The task is to find which of 13 crystals that contain tellurium has a minimum direct gap of 0.67 eV, to within 0.04 eV. Calculations with LDA in FLEUR MaX-R8.1 give the minimum direct gap of one candidate at a time. We take the geometries from an earlier relaxation with HSE06+D3.

We already know the mean atomic mass of every candidate and list it below.

```json
[
  {"candidate": "Sb2TeSe2", "structure": "R-3m", "mean atomic mass (u)": 105.81},
  {"candidate": "La2Te2S", "structure": "R-3m", "mean atomic mass (u)": 113.02},
  {"candidate": "As2Te2S", "structure": "R-3m", "mean atomic mass (u)": 87.42},
  {"candidate": "Bi2Te2Se", "structure": "R-3m", "mean atomic mass (u)": 150.43},
  {"candidate": "Bi2Te3", "structure": "R3m", "mean atomic mass (u)": 160.15},
  {"candidate": "Mg2Al2Te2S3", "structure": "P-3m1", "mean atomic mass (u)": 50.44},
  {"candidate": "P2Te2Se", "structure": "R-3m", "mean atomic mass (u)": 79.22},
  {"candidate": "As2Te2Se", "structure": "R-3m", "mean atomic mass (u)": 96.80},
  {"candidate": "W2TeSe2S", "structure": "P3m1", "mean atomic mass (u)": 114.21},
  {"candidate": "P2Te2S", "structure": "R-3m", "mean atomic mass (u)": 69.84},
  {"candidate": "Bi2Te2S", "structure": "R-3m", "mean atomic mass (u)": 141.04},
  {"candidate": "ScSiTe3", "structure": "P-31m", "mean atomic mass (u)": 91.17},
  {"candidate": "Mg2In2Te2S3", "structure": "P-3m1", "mean atomic mass (u)": 69.96}
]
```

Earlier results indicate that, within crystals that contain tellurium, the minimum direct gap is mostly smaller where the mean atomic mass is higher. This trend guides the selection.

We begin with As2Te2S and obtain 0.59 eV. Since the value is too low, the search moves to P2Te2Se, whose mean atomic mass is lower at 79.22 u. Its result is 0.44 eV. Against expectation, P2Te2Se lands further from the target. The mean atomic mass alone does not govern the result, so we keep searching. Since the value is too low, the search moves to P2Te2S, whose mean atomic mass is lower at 69.84 u. Its result is 0.67 eV. The search ends with P2Te2S, whose value of 0.67 eV meets the target after three runs.